A search of crystals that contain molybdenum for a prescribed mean nearest-neighbour distance

Among 10 crystals that contain molybdenum, one is sought whose mean nearest-neighbour distance equals 2.487 Å to within 0.020 Å. Candidates are calculated in turn with optB88-vdW, using SIESTA 5.4.2. The following table gives the mean atomic mass of every candidate, which is available beforehand:

```
candidate,mean atomic mass (u)
TaWMoP3 (Amm2),92.3
CrMoO6 (Amm2),30.5
Zr2HfMoC2N2 (Cm),63.6
MoSnS4 (P2/m),57.1
W2MoO9 (P-3m1),50.6
Ba2TiMoO6 (Fm-3m),51.4
TaMo3N4 (P-3m1),65.6
Zr2HfMoC4 (Cm),63.1
CrMoN2 (R-3m),44.0
CoMoSi (half-Heusler),61.0
```

Earlier results for crystals that contain molybdenum show that those with a higher mean atomic mass mostly have a larger mean nearest-neighbour distance. This guides the choice of candidates.

CrMoN2 is calculated first and gives 2.100 Å.

A higher mean atomic mass is called for, as the last value was too low. For TaMo3N4, with a mean atomic mass of 65.6 u, the calculation gives 2.184 Å.

This is too low, so a crystal with a higher mean atomic mass is taken next: TaWMoP3, whose mean atomic mass is 92.3 u. It gives 2.496 Å.

This crystal therefore meets the requirement, and the search ends.